## Matching a target transverse speed of sound within a set of crystals of space group Cm

Among 10 crystals of space group Cm, we look for one with a transverse speed of sound of 1.4 km/s, within 0.1 km/s, calculating the transverse speed of sound with MACE-MPA-0 in MACE for one candidate at a time. We start from the mean nearest-neighbour distance values of the candidates, which earlier calculations have already provided.

| candidate | mean nearest-neighbour distance (Å) |
|---|---|
| Si7Ge8Sn | 2.423 |
| GaIn2Sb3 | 2.763 |
| Mg2ZnCdCu2O6 | 2.003 |
| B6PN5 | 1.609 |
| Li2TaNbO6 | 1.925 |
| CdPb3Te2Se2 | 3.050 |
| AlGa2As3 | 2.479 |
| AlGa2In2As5 | 2.516 |
| Zr4Hf2C3N3 | 2.284 |
| Lu3AlO6 | 2.010 |

For crystals of space group Cm, earlier results indicate that the transverse speed of sound is mostly lower where the mean nearest-neighbour distance is larger. We rely on this when choosing candidates. Calculating Zr4Hf2C3N3 first, we find a transverse speed of sound of 4.5 km/s. Being above the target, this calls for a candidate with a larger mean nearest-neighbour distance. GaIn2Sb3, at 2.763 Å, gives 1.9 km/s. Since the value is too high, the next candidate should have a larger mean nearest-neighbour distance. We chose CdPb3Te2Se2, with 3.050 Å, and found 1.4 km/s. This meets the target of 1.4 km/s within the tolerance, so the search ends with this crystal.